# Finding the biaxial strain in the (0001) plane that gives MgS (P6_3mc) a target strain normal to the plane

For MgS (P6_3mc) we ask which biaxial strain in the (0001) plane gives a strain normal to the plane of -1.83 % within 0.30 %. The answer comes from a series of PBEsol calculations carried out in VASP 6.6.1. The available settings are -3, -1.5, +1.5 and +3 %, and no others can be used for a run.

We start at +3 % and obtain -2.69 %.

The current value is too low, and since a crystal that is stretched in a plane usually gets thinner across it, we choose +1.5 % for the next run. It yields -1.33 %.

Here the search ends without a match. The results for +1.5 % and +3 % lie on either side of -1.83 %, and both are outside the tolerance. The better of the two is +1.5 %, at -1.33 %. Linear interpolation puts the target at about +2.1 %.